Which of 10 crystals of space group R3m has a longitudinal speed of sound of 3.2 km/s, within 0.1 km/s? The longitudinal speed of sound is calculated with MACE-MPA-0 in MACE 0.3.16, one candidate at a time.

We begin from earlier calculations, which give the following mean nearest-neighbour distance for the candidates.

| candidate | mean nearest-neighbour distance (Å) |
|---|---|
| Sn2Pb3Se4S | 3.04 |
| RbLiTaNbO6 | 2.01 |
| AlGa2In2P5 | 2.42 |
| MgZnSe2 | 2.52 |
| In4CdAs4Se | 2.67 |
| CaZrPI | 2.78 |
| NbWSiC | 2.28 |
| ScAlSb2O6 | 1.98 |
| Ga4SiPb | 2.73 |
| ScCdSbS | 2.61 |

In crystals of space group R3m, as earlier results show, the longitudinal speed of sound is mostly lower where the mean nearest-neighbour distance is larger. This points to which candidate to take.

The search starts with MgZnSe2, which gives 4.4 km/s. The value exceeds the target, which points to a crystal with a larger mean nearest-neighbour distance. Sn2Pb3Se4S has 3.04 Å, and its calculation gives 3.2 km/s. No further crystals need to be checked, since this one is within the tolerance of the target.